**Target band gap for ZrO2 (I4_1/amd): search over biaxial strain in the (001) plane**

For ZrO2 (I4_1/amd), we look for the biaxial strain in the (001) plane at which the band gap equals 3.788 eV to within 0.020 eV. Each run uses PBEsol in the unnamed plane-wave code. The setting can take the values -1, 0, +1 and +2 %, and runs at intermediate settings are not possible.

A first run at 0 % yields 3.898 eV. Too high, but a single run does not tell us the direction. At −1 % the result is 4.027 eV. From the last two runs, a linear estimate gives +0.9 %. At +1 %, the closest available setting, the result is 3.783 eV. This is within the tolerance, so the search stops here.